**Target strain normal to the plane for Cr3Rh (Pm-3n): scan of biaxial strain in the (001) plane**

Which biaxial strain in the (001) plane gives Cr3Rh (Pm-3n) a strain normal to the plane of 0.43 % within 0.04 %? Runs with HISS in the unnamed plane-wave code answer this. Only the settings -1, -0.5, +0.5 and +1 % are available for runs.

The first run, at -0.5 %, gives 0.23 %.

Current value: too low. Because a crystal that is stretched in a plane usually gets thinner across it, the search moves to -1 % and obtains 0.46 %.

That matches 0.43 % within tolerance, and the search stops here, after two runs.

Exactly 0.43 % lies at about -0.935 %, interpolated between runs.